## The biaxial strain in the (0001) plane at which VSeS (P-6m2) reaches a target density

Using PBE+D3(BJ) in VASP, we determine the biaxial strain in the (0001) plane at which VSeS (P-6m2) attains a density of 4.99 g/cm³, to within 0.01 g/cm³. We compute this quantity only at -2, -1, 0, +1 and +2 %.

A first calculation at 0 % gives 5.07 g/cm³. With the current value too high, we turn to +2 %, because stretching a crystal usually lowers its density. This run yields 4.91 g/cm³. A straight line through the last two runs reaches the target at about +1.0 %. The nearest available setting, +1 %, gives 4.99 g/cm³. This run satisfies the tolerance and completes the search.